This section determines the pressure for which the lattice parameter b of MgCdSn2S4 (Cmmm) is 10.6993 Å within 0.0200 Å. All runs use PET-OMAD-S in UPET 0.3.1. Runs are available at 0, 2, 4, 6 and 8 GPa and at no intermediate or further settings.

Starting at 4 GPa, the calculated value is 10.8529 Å. The result so far is too high. Since pressure usually shortens the lattice parameters, the next run used 8 GPa, which gave 10.6906 Å. This meets the target within the tolerance. The search stops here, with two runs made in total. An interpolation between the runs gives about 7.79 GPa for exactly 10.6993 Å.